In this protocol the volume per atom of 9 crystals that contain indium is calculated one crystal after the other with PET-OMat-S in UPET until one of them reaches 26.28 Å³ within 0.60 Å³. Already available for every candidate is the mean atomic mass, listed in the following table.

| candidate | structure | mean atomic mass (u) |
|---|---|---|
| Zn3In2 | R-3m | 85.2 |
| AlIn3As4 | Cc | 83.9 |
| LiInW2O8 | P2 | 51.5 |
| Sc4AlGaIn4N10 | Pm | 43.8 |
| Al2GaInN4 | Pm | 36.8 |
| AlGaIn2N4 | P-42m | 47.8 |
| ScAlGaInN4 | Imma | 39.1 |
| Ga2InN3 | Cm | 49.4 |
| AlGaIn2As4 | P-42m | 78.3 |

Since earlier results for crystals that contain indium show a larger volume per atom mostly accompanying a higher mean atomic mass, this relation serves as a guide in the search.

The calculation for AlGaIn2N4, the first candidate, yields 13.46 Å³.

Because the last result is too low, we move to AlIn3As4, whose mean atomic mass of 83.9 u is higher. The calculation yields 27.96 Å³.

By a straight line through the last two results, the target lies near a mean atomic mass of 79.7 u. AlGaIn2As4 comes closest among the rest (78.3 u) and gives 26.53 Å³.

That agrees with the target of 26.28 Å³ closely enough, so this is the crystal in question, and the search stops.